Calculations with PBEsol in VASP are used to locate the biaxial strain in the (0001) plane at which the mean nearest-neighbour distance of Al5Sb4As (R3m) equals 2.591 Å to within 0.002 Å. Runs are available only at -2, -1, 0, +1 and +2 %.

At 0 %, the starting point, the result is 2.604 Å. Because stretching a crystal usually moves its atoms apart, a value that is too high calls for a move toward −1 %. That run gives 2.592 Å. The value falls inside the tolerance, and the search ends here.